This entry determines the pressure at which the mean nearest-neighbour distance of In2TeS (R-3m) reaches 2.882 Å, within 0.003 Å, using PBEsol calculations in GPAW 26.7.0. Calculations are available only at the following settings: 0, 1, 2 and 4 GPa.

The search begins at 1 GPa, with a result of 2.865 Å. At this point the value is too low. From physics, pressure usually brings the atoms closer together, so 0 GPa comes next, with a result of 2.882 Å. The search is complete after two runs, since the result lies within the tolerance.